# Finding a crystal with a target transverse speed of sound among crystals that contain vanadium

Candidate by candidate, MACE-MPA-0 calculations in MACE test 12 crystals that contain vanadium for a transverse speed of sound within 0.1 km/s of 3.0 km/s. The mean atomic mass of every candidate is already known, as the table below lists.

| candidate | structure | mean atomic mass (u) |
|---|---|---|
| Ta2VN3 | P-6 | 76 |
| VCrWN3 | P3m1 | 55 |
| Hf4VCr2N7 | C2/m | 69 |
| Ta3Nb4VC2N6 | Cm | 67 |
| ZrVN2 | R-3m | 43 |
| V7Pt | Im-3m | 69 |
| V3Co2NiSi3 | P3m1 | 46 |
| TaVO4 | P2_1/c | 49 |
| K2TaVO6 | P4/mmm | 41 |
| ZrVMn | Imma | 66 |
| VMnAlB2 | C2/m | 31 |
| V2SiSnO8 | Imm2 | 31 |

Among crystals that contain vanadium, a higher mean atomic mass mostly goes with a lower transverse speed of sound, according to earlier results. The search uses this to pick its next candidate.

The search starts with Ta3Nb4VC2N6. Its transverse speed of sound is 3.5 km/s.

That is too high, so we pick a crystal with a higher mean atomic mass: Ta2VN3, with 76 u. It gives 2.4 km/s.

To raise the value, we try Hf4VCr2N7, with a mean atomic mass of 69 u, which is lower. It returns 3.0 km/s.

This crystal fits the target, and the search finishes after three runs.